Question: which thickness of a hydrogen-capped film with (001) faces brings the electron affinity of Ge (diamond) to 3.59 eV, within 0.01 eV? We use PBE+D3(BJ) calculations in VASP 6.6.1 to find out. Structure relaxation was a separate step. It used another method, PBEsol. Pick the setting from this list: 5.7, 7.1, 8.5 and 9.9 Å. Other values cannot be run.

The search starts at 5.7 Å, with a result of 3.28 eV. Our first run took an end setting. The value came out too low. So we can only move in one direction. We try 7.1 Å and get 3.45 eV.

Right direction, too small a step. We continue to 9.9 Å. The result is 3.62 eV. Between 7.1 Å and 9.9 Å the target must be crossed. So the next run is at 8.5 Å. This gives 3.59 eV. We are close enough to 3.59 eV now, so we stop. In total we made four runs.